The search here runs through 9 crystals that contain nickel, looking for a maximum atomic spin moment of 3.2 μB within 0.1 μB. Each candidate is calculated in turn with rev-vdW-DF2, using VASP. Structural relaxation was done beforehand, with PBEsol.

Earlier calculations already give the density of states near the Fermi level of each candidate, as the table shows.

| candidate | DOS within 0.2 eV of the Fermi level (states/eV per atom) |
|---|---|
| NiPt (P4/mmm) | 1.56 |
| Fe2CoNi3Pd2 (C2/m) | 0.76 |
| Mn3NiN (P4/mmm) | 0.90 |
| MnGaNi2 (Heusler) | 0.68 |
| Mn3Ni3AsP2 (P-6) | 0.63 |
| VNiSi (half-Heusler) | 1.34 |
| NiAg (R-3m) | 0.97 |
| Fe2Ni3Pt3 (Pmmm) | 0.93 |
| NiAg (P4/mmm) | 1.20 |

Guided by earlier results for crystals that contain nickel, the search relies on the finding that those with a higher density of states near the Fermi level mostly show a smaller maximum atomic spin moment.

A calculation for Fe2CoNi3Pd2 opens the search and yields 2.9 μB. Below the target, then. Next in line is MnGaNi2, chosen for its lower density of states near the Fermi level of 0.68 states/eV per atom, and it gives 3.2 μB. This is the crystal the search was looking for, found after two runs.